The question was at which strain along [11-20] under uniaxial stress the minimum direct gap of SnSeS (P3m1) would reach 0.87 eV, within 0.02 eV. Calculations with PBE+D3(BJ) in the unnamed plane-wave code were used to answer it. Calculations could be performed at 0, +1.2, +2.4 and +3.6 %, and at these settings alone.

Starting at 0 %, the calculation gave 1.22 eV.

The first run used the extreme setting at one end of the available range, and its value was already too high. Only settings on one side of it could therefore bring the value down, and the next run used +2.4 %, which gave 0.98 eV.

A straight line through the last two runs reached the target at about +3.5 %. The nearest available setting was +3.6 %, which gave 0.86 eV.

The result was therefore close enough to the target of 0.87 eV, and no further runs were made.